We want to find the share of Te replaced by Se at which Te (P3_121) has a lattice parameter c of 5.1564 Å, allowing 0.0400 Å either way. Each run is a calculation with PBE in VASP 6.6.1. Runs are available at 0, 22.2, 55.6, 88.9 and 100 % and at no other settings.

We start at 22.2 % and get 5.7585 Å.

Since the value is too high and one run gives no direction, we probe at 88.9 %. This gives 5.1485 Å.

That result is close enough to 5.1564 Å, and we can stop.